## Selection of crystals of space group R3m by minimum direct gap

Among 8 crystals of space group R3m, one is sought whose minimum direct gap equals 1.4 eV, to within 0.1 eV. Candidates are calculated one after another with r2SCAN+rVV10, using the unnamed code. Each candidate's mean atomic mass has been determined previously and is shown below.

| candidate | mean atomic mass (u) |
|---|---|
| ZnCdSe2 | 83.9 |
| Mg4CdSe2S3 | 46.4 |
| Ga5As3P2 | 63.5 |
| SnPbAs2 | 118.9 |
| Cd3Hg2Te5 | 137.6 |
| In5As3P2 | 86.1 |
| Sc3GaInN5 | 38.9 |
| Al3GaInAs5 | 64.0 |

In crystals of space group R3m, a higher mean atomic mass has usually been associated with a smaller minimum direct gap. This observation, limited to crystals of space group R3m, guides the order in which candidates are examined.

1. For In5As3P2, the first candidate, the minimum direct gap is found to be 0.4 eV.
2. Because this value is below the target, the next calculation concerns Mg4CdSe2S3, whose mean atomic mass is lower, at 46.4 u. It returns 2.7 eV.
3. A linear estimate from the last two results puts the target near a mean atomic mass of 68.8 u. Of the candidates still available, Al3GaInAs5, at 64.0 u, is closest, and its calculation yields 1.0 eV.
4. A linear estimate based on the last two calculations gives a mean atomic mass of approximately 59.9 u. The search continues with Ga5As3P2, whose mean atomic mass of 63.5 u is the nearest available, and obtains 1.4 eV.

Accordingly, this is the crystal sought, and no further candidates need to be examined.